A prescribed density for Au2P3 (C2/m) and the share of P replaced by As required to reach it

For Au2P3 (C2/m), the share of P replaced by As is sought at which the density amounts to 8.907 g/cm³, with a tolerance of 0.030 g/cm³. Calculations with r2SCAN in VASP serve to find it. The settings open to calculation are restricted to 0, 16.7, 66.7, 83.3 and 100 %.

A value of 8.809 g/cm³ results from the first run, at 66.7 %. The value obtained is too low. To establish which way to go, a further run is carried out at 16.7 %, which yields 8.613 g/cm³.

The value moved away from the target. A run on the other side, at 83.3 %, follows and yields 8.963 g/cm³. The search ends without a setting that satisfies the tolerance. The target of 8.907 g/cm³ is enclosed by the results for 66.7 % and 83.3 %, two neighbouring settings, and the smaller deviation is found at 83.3 %, where the value is 8.963 g/cm³. Linear interpolation places the target at about 77 %.